To find the share of In replaced by Ga that brings the density of InSb (zinc blende) to 5.661 g/cm³, within a tolerance of 0.008 g/cm³, a sequence of PBEsol calculations was run with GPAW. It should be kept in mind that the available settings are limited to 0, 25, 50, 75 and 100 %.

Starting at 25 %, one obtains 5.703 g/cm³. Being too high, the value calls for a second run to find the direction, and at 0 % this yields 5.728 g/cm³.

A straight line through the last two runs reaches the target at about 67 %, and the nearest available setting, 75 %, gives 5.616 g/cm³. On a linear estimate the target lies at about 45 %, and at 50 %, the nearest setting available, one obtains 5.666 g/cm³. The result is therefore close enough to the target, and the search concluded after four runs.